This search addresses the pressure at which LiBr (rock salt) attains a band gap of 5.38 eV (tolerance 0.01 eV), using GPAW 26.7.0 at the PBE+D3(BJ) level. Calculations were restricted to 0, 0.5, 1 and 1.5 GPa.

A value of 5.23 eV results from the initial calculation at 0 GPa. The value from the first run at an extreme setting was found to be too low, which left settings on one side only. 1 GPa was taken next and gave 5.38 eV. With this value, the target of 5.38 eV is reached within the tolerance after two runs, and the search was stopped.